For ZrS2 (CdI2 type), we search for the share of S replaced by Se that yields a density of 4.566 g/cm³, allowing a deviation of 0.080 g/cm³. Each trial is a calculation with rVV10 in the unnamed plane-wave code. The calculations, however, can only be carried out at 0, 16.7, 50, 83.3 and 100 %, and at no other settings.

The first run, at 83.3 %, gives 5.049 g/cm³. Because the value exceeds the target and one point alone does not reveal the trend, we add a run at 16.7 %, which yields 4.004 g/cm³. From the last two points, a straight line hits the target at about 53 %. Running at 50 %, as close as the settings allow, yields 4.535 g/cm³. The result is close enough to the target value of 4.566 g/cm³ to fall within the tolerance, and the search is complete after three runs.